# In search of the right biaxial strain in the (110) plane: the band gap of Hf2SiSnO8 (I-4m2)

Using PBE in CP2K, I looked for the biaxial strain in the (110) plane at which the band gap of Hf2SiSnO8 (I-4m2) equals 3.767 eV to within 0.020 eV. I used crystal structures that had already been relaxed with r2SCAN. I could only run the calculations at -4.5, -3, -1.5 and 0 %, so the answer has to come from those settings.

I started at 0 % and got 3.627 eV. Because I had started at an extreme setting and fallen short, there was only one direction left to go. I moved to -3 % and obtained 3.924 eV. The linear estimate from the last two runs is about -1.4 %. The nearest setting I can use is -1.5 %, which gives 3.780 eV. This is within the tolerance, so the search is over.